## A search among crystals of space group Ama2 for a wanted lattice parameter c

Among 8 crystals of space group Ama2, which one has a lattice parameter c of 5.4934 Å, within 0.0040 Å? To answer this, we calculate the lattice parameter c with EAM in LAMMPS, one candidate after another.

The mean atomic mass requires no new calculation. The table shows it for every candidate.

```
candidate  mean atomic mass (u)
W3Mo                        162
TiW3                        150
TaW2Mo                      161
CoCuAg2                      85
Ta2PtW                      185
WMo                         140
TaW3                        183
TaW                         182
```

For crystals of space group Ama2, earlier results indicate that the mean atomic mass and the lattice parameter c tend to rise together. This informs which candidate to try.

The first candidate is Ta2PtW. Its lattice parameter c comes out as 7.4101 Å. This is too high. The next candidate should have a lower mean atomic mass. We take CoCuAg2, with a mean atomic mass of 85 u. It gives 5.4918 Å. This crystal meets the requirement, and the search ends.